# The pressure at which TiPbSO2 (P4/mmm) attains a prescribed lattice parameter c

The target is a lattice parameter c of 4.760 Å for TiPbSO2 (P4/mmm), with a tolerance of 0.007 Å. The pressure is varied between runs, each calculated with PBEsol in VASP. At settings other than 0, 2.5, 5 and 7.5 GPa, no runs could be done.

Starting at 0 GPa, one obtains 4.893 Å.

The current result is too high, and pressure usually shortens the lattice parameters. This fixes the side on which the next setting is chosen. At 5 GPa the calculation gives 4.797 Å.

Drawing a straight line through the two most recent results gives an estimate of about 6.9 GPa. At the nearest available setting, 7.5 GPa, the value is 4.757 Å.

Since this value satisfies the tolerance, the search terminates after three runs.